The question is at which pressure the minimum direct gap of AgCl (rock salt) reaches 3.57 eV, within 0.01 eV. I answer it with rSCAN calculations in Quantum ESPRESSO 7.5. Structural relaxation was done separately, with r2SCAN, before the calculations reported here. Runs are available only at 0, 0.5, 1, 1.5 and 2 GPa.

The first run, at 2 GPa, gives 3.60 eV. The first run was at the end of the setting range, and its value was too high. With only one direction left, I moved to 1 GPa, which gave 3.54 eV.

A straight line through the last two runs reaches the target at about 1.50 GPa. The nearest available setting is 1.5 GPa, which gives 3.57 eV. That meets the target within tolerance. I ended the search after three runs.